Finding the share of Pb replaced by Sn that gives Pb (fcc) the volume per atom we want

Here we're looking for the share of Pb replaced by Sn that gives Pb (fcc) a volume per atom of 26.5 Å³, within 0.2 Å³. The calculations are done with PBEsol in VASP. We can only run it at 0, 25, 50, 75 and 100 %, so those are the settings to pick from.

At 75 %, the result is 27.4 Å³. That's too high, and from one run we can't tell which way to go, so we try 50 %. It gives 28.3 Å³. A straight line through the last two runs hits the target at about 100 %. The nearest setting we can use is 100 %, which gives 26.4 Å³. So we're within the tolerance, and that ends the search.